Screening sheets that contain selenium for a target electron affinity

Goal: among 11 sheets that contain selenium, find one with an electron affinity of 5.55 eV within 0.04 eV. Each candidate is calculated in turn with PBE+D3(BJ) using GPAW.

Earlier calculations give the band gap of each candidate:

\begin{tabular}{lrr}
\hline
candidate & form & band gap (eV) \\
\hline
GeSnSe2S2 & 3 layers & 0.2 \\
InSb2Se4Br & single layer & 1.2 \\
NbSe2Br2 & single layer & 1.1 \\
Y2Te2Se & parallel, Te over Te & 0.7 \\
Ga3Se2S & single layer & 2.2 \\
Bi2Se3 & turned 180°, Se over Bi & 0.5 \\
ZrHf3Se8 & single layer & 0.4 \\
In3TeSeS & single layer & 1.6 \\
ZrHfSe2S2 & 3 layers & 0.5 \\
GaInSeS & turned 180°, Se over a hollow & 1.2 \\
HfPt3Se8 & 2 layers & 0.3 \\
\hline
\end{tabular}

Earlier results for sheets that contain selenium show that those with a larger band gap mostly have a smaller electron affinity. This guides the choice. Starting with Y2Te2Se gives 4.99 eV. Too low. Turning to a smaller band gap, the next candidate is GeSnSe2S2 (0.2 eV), which gives 5.53 eV. This is the crystal that was looked for. It meets 5.55 eV, and the search needed two runs.